**Setting biaxial strain in the (001) plane to reach a chosen mean nearest-neighbour distance in Ba2ZrTiO6 (Fm-3m)**

At which biaxial strain in the (001) plane does the mean nearest-neighbour distance of Ba2ZrTiO6 (Fm-3m) reach 2.1855 Å, within 0.0010 Å? This is determined here through rigid-ion Morse calculations in LAMMPS 22 Jul 2025. Results can be obtained at 0, +1.5, +3 and +4.5 %. Intermediate or additional settings are not available.

Starting at 0 %, the value obtained is 2.1796 Å.

At this stage the result is too low. It is known that stretching a crystal usually moves its atoms apart. The search therefore moves to +3 %, where the value is 2.1898 Å.

On a linear estimate from the last two runs, about +1.7 % is required. The run at +1.5 %, closest to this, gives 2.1832 Å.

The search ends without a suitable setting. Settings +1.5 % and +3 % are adjacent and bracket the target of 2.1855 Å, but both results fall outside the tolerance. Of the two, +1.5 % comes closest, at 2.1832 Å. A straight line between them would meet the target near +2.0 %.